# Among sheets that contain tellurium: finding a crystal with a given interlayer binding energy

The task was to find a crystal with an interlayer binding energy of 0.558 J/m², within 0.010 J/m², among 13 sheets that contain tellurium. Calculations used PET-OMat-S+D3(BJ) in UPET, one crystal after another.

Earlier calculations gave the layer spacing of each candidate. The table lists them.

```
candidate                     form  layer spacing (Å)
GaTe          parallel, Te over Ga               8.22
InSbTeSe2  turned 180°, Te over Se              10.36
Al2TeSe       parallel, Se over Te               8.92
InTe          parallel, Te over In               8.68
ZnSnTe2       parallel, Te over Zn               8.18
WTeSe          parallel, Te over W               6.69
MnBi2Te4      parallel, Te over Bi              13.77
GaInTeS        parallel, S over Ga               8.10
BiSbTeSe2  turned 180°, Se over Sb               9.84
BiAsTeSe2     parallel, Te over Bi               9.72
MoTeS          parallel, Te over S               7.01
WTeS            parallel, S over W               6.43
Bi2Te3        parallel, Te over Te              11.27
```

The choice followed earlier results for sheets that contain tellurium. In these, the interlayer binding energy was mostly lower where the layer spacing was larger.

First came MnBi2Te4. Its interlayer binding energy was 0.370 J/m². This was too low. We picked Bi2Te3, with a smaller layer spacing of 11.27 Å. The result was 0.200 J/m². The result for Bi2Te3 moved away from the target. This went against the rule of thumb. So layer spacing was not all that counted. The search went on. To raise the value, WTeS is calculated (layer spacing 6.43 Å, smaller): 0.590 J/m². A straight line through the last two results put the target at a layer spacing of about 6.83 Å. Of the crystals left, WTeSe came nearest, with 6.69 Å. It gave 0.556 J/m². This was the crystal we were looking for. The search stopped.